At what biaxial strain in the (0001) plane does HgS (P6_3mc) have a density of 7.22 g/cm³, within 0.01 g/cm³? PET-MAD-S 1.6 runs in UPET are used to find out. The available settings are 0, +0.75, +1.5 and +2.25 %, and nothing in between can be run.

A first calculation at 0 % returns 7.39 g/cm³. Because stretching a crystal usually lowers its density, a value that is too high calls for a move toward +1.5 %. There the result is 7.27 g/cm³. Drawing a straight line through the last two results puts the target at about +2.12 %. The run at +2.25 %, the nearest setting, gives 7.22 g/cm³. Here the search ends, since the result is within the tolerance.